Among 10 crystals of three elements, the aim is a maximum atomic spin moment of 1.7 μB within 0.2 μB. Candidates are calculated one after another with PBE+U in VASP.

For each candidate, earlier calculations provide the volume per atom:

| candidate | volume per atom (Å³) |
|---|---|
| GdNiSn (Pnma) | 20.99 |
| EuAl7Au3 (R-3c) | 18.73 |
| Eu2Ni15Mo2 (R-3m) | 13.36 |
| LaCrO3 (Pnma) | 12.27 |
| Fe4O3F5 (Cmcm) | 11.67 |
| NiCu2F4 (Imma) | 12.75 |
| MnTlF5 (Pnma) | 16.30 |
| Eu4Al2Si3 (P6_3/mmc) | 25.60 |
| Mg4V2O7 (Cmce) | 10.71 |
| Rb4Cr2O5 (Cm) | 24.47 |

For crystals of three elements, earlier results point to a trend: a larger volume per atom mostly comes with a larger maximum atomic spin moment. The choice of candidates follows it. First comes EuAl7Au3, whose maximum atomic spin moment comes out as 6.7 μB. For Mg4V2O7, chosen for its smaller volume per atom of 10.71 Å³ after a result that was too high, the calculation gives 1.8 μB. The target of 1.7 μB is met within the tolerance by this crystal, and no further candidates are needed.